Target: a band gap of 1.71 eV for Ba2HfTiO6 (P4/mmm), within 0.01 eV. I vary the biaxial strain in the (100) plane and calculate with PBE, using CP2K 2026.2. I relaxed all crystal structures with r2SCAN before these calculations. My choice is limited to 0, +0.75, +1.5 and +2.25 %.

I begin with 0 % and get 1.79 eV. Since the first run sat at an extreme setting and gave too high a value, only one direction is left to search. The next run used +1.5 %. It gave 1.73 eV.

A straight line through the last two runs reaches the target at about +2.00 %. The nearest setting available is +2.25 %, which gives 1.71 eV. That meets the target of 1.71 eV, and I end the search.

The runs described above, in the order they were made:

```
strain (%)  band gap (eV)
0                    1.79
1.5                  1.73
2.25                 1.71
```